In this section I look among 10 crystals that contain antimony for one whose minimum direct gap is 2.1 eV, to within 0.1 eV. Each candidate was calculated in turn with LDA, using CP2K. The crystal structures used here had previously been relaxed with PBE. I list here the mean atomic mass of the candidates, a quantity already available for all of them.

```
candidate    structure  mean atomic mass (u)
GaSbO4          P3_121                  42.6
Al5SbAs3P          R3m                  51.2
Al4GaSb2As3        R3m                  64.6
Cd4B3SbO10          Cm                  42.4
AlNi2SbO6           R3                  36.2
BiSbTe2S          C2/m                 123.6
KSbO3              R-3                  41.8
K3SbS4          Cmc2_1                  45.9
BiSb3Te4Se2         Cm                 124.3
B3SbP2              Cc                  36.0
```

Among crystals that contain antimony, a higher mean atomic mass has mostly gone together with a smaller minimum direct gap in earlier results, and I let this guide my choice.

1. For Cd4B3SbO10, the first candidate, I obtain 2.5 eV.
2. As the value is too high, I went on to Al5SbAs3P, whose mean atomic mass of 51.2 u is higher. The calculation gives 0.5 eV.
3. On a linear estimate, the target corresponds to a mean atomic mass of about 44.2 u. Among the candidates not yet tried, GaSbO4 is closest with 42.6 u. Its result is 2.1 eV.

This crystal is the one sought, and three runs were enough to find it.